Adjustment of biaxial strain in the (001) plane to meet an in-plane stress specification for GeSn (zinc blende)

The task is to locate the biaxial strain in the (001) plane at which GeSn (zinc blende) reaches an in-plane stress of -1.421 GPa, with a tolerance of 0.300 GPa. Calculations were done with PBEsol in GPAW. Only the following settings can be checked: -3, -1.5, +1.5 and +3 %.

First, at +1.5 %: 1.188 GPa. At this stage the value is too high. Given that more stretching needs more tensile stress, -1.5 % is the setting to try. It returns -1.354 GPa. With -1.354 GPa at -1.5 %, the target is reached in two runs.